For GaInSe2 (R3m), the pressure is sought at which the mean nearest-neighbour distance equals 2.499 Å to within 0.003 Å. Each run uses LDA in CP2K. The available settings are limited to 0, 2, 4 and 6 GPa.

The search begins at 0 GPa, with a result of 2.538 Å.

It is known that pressure usually brings the atoms closer together. With the value so far too high, the search moves to 2 GPa, which yields 2.518 Å.

The last two runs, joined by a straight line, point to about 3.9 GPa. At 4 GPa, the nearest available setting, the result is 2.500 Å.

The result lies within the tolerance, so the search stops here.